### Finding the uniaxial strain along z that gives TiO2 (anatase) the wanted band gap

At what uniaxial strain along z does TiO2 (anatase) reach a band gap of 2.08 eV, within 0.01 eV? To find out, I run calculations with LDA in the unnamed code. The setup allows runs at 0, +0.6, +1.2, +1.8, +2.4 and +3 %, with no settings in between or beyond these.

The run at +0.6 % comes out at 2.10 eV. That is too high. With one run it is not yet clear which way to go, so a second run is made at +1.2 %. It gives 2.12 eV. A straight line through the last two runs reaches the target at about 0.00 %. The nearest available setting is 0 %, which gives 2.08 eV. The target of 2.08 eV is now met within the tolerance, so the search ends after three runs.